**Which thickness of a film with (111) faces gives SrH2 (fluorite) the wanted minimum direct gap**

The minimum direct gap of SrH2 (fluorite) depends on the thickness of a film with (111) faces. Which thickness of a film with (111) faces gives 2.774 eV, within 0.020 eV? PBE calculations in Quantum ESPRESSO are used to find out. Runs are available only at 6.8, 10.2, 13.5 and 16.9 Å.

The first run is at 10.2 Å. It gives 2.976 eV. Too high. A second run at 16.9 Å shows which way to go. It gives 2.786 eV. That is close enough to 2.774 eV. Search done after two runs.